**Finding the strain along [100] under uniaxial stress that gives BeO (P4_2/mnm) a target minimum optical phonon frequency**

I want the strain along [100] under uniaxial stress at which the minimum optical phonon frequency of BeO (P4_2/mnm) reaches 196.74 cm⁻¹, within 0.70 cm⁻¹. I calculate it with PBEsol in Quantum ESPRESSO. My choice is limited to 0, +1.5, +3 and +4.5 %.

I start at 0 %. It gives 181.97 cm⁻¹. I started at one end of the available settings and the value was too low. Every remaining setting lies on one side. With +1.5 % the value is 183.55 cm⁻¹.

Right way, too small a step. I try +3 %, which gives 189.88 cm⁻¹. A linear estimate gives about +4.6 %. I take +4.5 %, the nearest setting, and get 196.91 cm⁻¹. That meets the target of 196.74 cm⁻¹, and I end the search.